# Search over biaxial strain in the (0001) plane for a target volume per atom of Co4Si3Ge (R3)

This search looks for the biaxial strain in the (0001) plane at which Co4Si3Ge (R3) reaches a volume per atom of 10.78 Å³, within 0.01 Å³. I ran the calculations with PET-OMAD-S in UPET. Calculations can be carried out at -2.25, -1.5, -0.75 and 0 % and at no other setting.

I started at -2.25 % and obtained 10.58 Å³. The last value was too low. Because stretching a crystal usually gives it more volume, I chose -0.75 % for the next run, and it gave 10.78 Å³. The result lies within the tolerance of the target, so no further runs are needed.